The task: find the biaxial strain in the (110) plane at which SrF2 (fluorite) has an in-plane stress of 1.233 GPa, give or take 0.300 GPa. Calculations with PBEsol, run in VASP, will answer it. Before you choose, check which settings are available. The calculations exist only for -2, -1, +1 and +2 %.

As a first run, we take −2 %. This gives −2.705 GPa. So far the value is too low. Since more stretching needs more tensile stress, the next setting should lie on the side this points to, so we try +1 %. It gives 1.205 GPa. Since this lies within the tolerance, no further runs are needed.